We ask at which share of Si replaced by Ta the lattice parameter a of SiC (zinc blende) reaches 4.70 Å, within 0.02 Å, and answer with MACE-MPA-0 calculations in MACE 0.3.16. Runs are available at 0, 25, 75 and 100 % and at no other setting.

At 25 %, the first calculation yields 4.51 Å.

The value lies below the target. With only one run, the direction is unclear, so a second run at 100 % follows and gives 4.80 Å.

A straight line through the last two runs reaches the target at about 74 %. The nearest available setting, 75 %, gives 4.69 Å.

This is within the tolerance, so the search ends.